We sought the pressure at which the band gap of CaO (rock salt) reaches 5.90 eV to within 0.01 eV, using G0W0@PBE calculations in VASP. The crystal structures used in these calculations had previously been relaxed with PBEsol. Runs are available at 0, 4, 8, 12 and 16 GPa and at no other settings.

The search started at 4 GPa, where the value obtained was 5.93 eV. With the value too high and only one run available, the direction was uncertain, so a second calculation was carried out at 12 GPa. It gave 5.88 eV. From a linear estimate through the last two runs, the target should be reached at roughly 8.8 GPa. At 8 GPa, the closest accessible setting, the value was 5.90 eV. With this value inside the tolerance, the search was concluded.